# Finding the pressure at which CuAg2Sn (P-6m2) reaches a set mean nearest-neighbour distance

Target: a mean nearest-neighbour distance of 2.704 Å, within 0.004 Å, for CuAg2Sn (P-6m2). Setting varied: pressure. Method: r2SCAN in VASP. Only the settings 0, 4, 8 and 12 GPa can be computed.

Run one, at 0 GPa: 2.785 Å. So far the result is too high. Because pressure usually brings the atoms closer together, the search moves to 8 GPa. The result there is 2.729 Å.

The linear estimate from the last two runs is about 11.6 GPa. The closest setting available is 12 GPa, which gives 2.707 Å. That result meets the target of 2.704 Å within the tolerance. The search stops after three runs.